**The volume per atom of GaS (P6_3/mmc) as the biaxial strain in the (0001) plane is varied**

At which biaxial strain in the (0001) plane does the volume per atom of GaS (P6_3/mmc) come to 23.1 Å³, within 0.1 Å³? We answered this with PBE+D3(BJ) calculations in GPAW. Only 0, +1.5, +3 and +4.5 % are available as settings for the runs.

Starting at 0 %, we obtain 21.8 Å³. The current result is too low. Because stretching a crystal usually gives it more volume, the search moved to +1.5 %, which gave 22.2 Å³. A straight line through the last two runs reaches the target at about +4.9 %. The nearest available setting is +4.5 %, which gives 23.1 Å³. The result is close enough to 23.1 Å³, so no further runs were needed.